The task was to find the pressure that brought the volume per atom of LaN (rock salt) to 16.912 Å³, within 0.060 Å³. Each run was an LDA calculation done in GPAW. We restricted ourselves to 0, 3, 6 and 9 GPa, because no calculations could be carried out at any other setting.

We started at 0 GPa and got 17.743 Å³. We were too high at this stage. Since pressure lowers the volume per atom, we moved to 6 GPa, on the side that should correct this. That run gave 17.033 Å³. Still short of the target, we kept going in the same direction to 9 GPa. The result was 16.737 Å³. The search finished with no match. Between the neighbouring settings 6 GPa and 9 GPa the result passed through the target of 16.912 Å³, but neither run came within the tolerance. The closer of the two was 6 GPa, which gave 17.033 Å³. A straight line through both results reached the target at about 7.2 GPa.

The following table summarizes each run described above, from the first to the last.

| pressure (GPa) | volume per atom (Å³) |
|---|---|
| 0 | 17.743 |
| 6 | 17.033 |
| 9 | 16.737 |